The aim of this search is to find which of 12 films that contain strontium has a surface energy of 0.67 J/m², within 0.02 J/m². The surface energy is calculated for one candidate at a time with CHGNet 0.3.0 in the chgnet package.

Earlier calculations give the following values of the mean nearest-neighbour distance for the candidates.

| candidate | crystal structure | film | mean nearest-neighbour distance (Å) |
|---|---|---|---|
| Sr2TiSnO6(100) | I4/m | 11.3 Å | 2.0659 |
| SrTiO3(100) | I4/mcm | 5.6 Å | 1.9776 |
| SrSnO3(001) | Pnma | 8.7 Å | 2.1340 |
| SrZn2As2(11-20) | P-3m1 | 4.3 Å | 2.6071 |
| SrCu2O3(100) | Cmmm | 6.0 Å | 2.0123 |
| Sr2ZnWO6(010) | P2_1/c | 8.4 Å | 2.0006 |
| Sr2PdO3(010) | Immm | 6.0 Å | 2.1980 |
| SrCo2As2(101) | I4/mmm | 7.5 Å | 2.4787 |
| Sr2MgWO6(100) | I4/m | 8.2 Å | 2.0070 |
| SrCu2Sb2(100) | P4/nmm | 6.8 Å | 2.7461 |
| SrPbTe2(11-20) | R-3m | 9.4 Å | 3.1115 |
| Sr2CdPt2(100) | Immm | 4.5 Å | 2.8160 |

The choice among the candidates draws on earlier results for films that contain strontium, in which those with a larger mean nearest-neighbour distance mostly have a lower surface energy. The first candidate is Sr2TiSnO6(100), whose surface energy comes out as 0.86 J/m². The result lies above the target. Accordingly, Sr2PdO3(010) was selected, whose mean nearest-neighbour distance of 2.1980 Å is larger. Its calculation yielded 0.70 J/m². As the value is too high, the search moved to a larger mean nearest-neighbour distance, taking SrCo2As2(101) (2.4787 Å). The outcome was 0.66 J/m². The result matches the target of 0.67 J/m², so this is the crystal that was looked for.